The following question is considered: at which thickness of a film with (100) faces is a band gap of 2.08 eV obtained for MgGeO3 (C2/m), within 0.01 eV? It is answered by calculations with PBEsol in VASP. The settings open to calculation are restricted to 5.3, 10.7, 16 and 21.3 Å.

At 5.3 Å, the first run yields 1.83 eV. A value that is too low was obtained in the first run, which used the end point of the range of settings. The remaining settings all lie on one side of it, and 16 Å is taken next. It gives 2.04 eV.

The target has been approached but not reached, and the next run is accordingly made further on, at 21.3 Å. The result is 2.08 eV. The deviation from the target of 2.08 eV is within the tolerance, so the search stops here, after three runs in all.

The runs described above are listed in the table below in the order in which they were carried out.

```
thickness (Å),band gap (eV)
5.3,1.83
16,2.04
21.3,2.08
```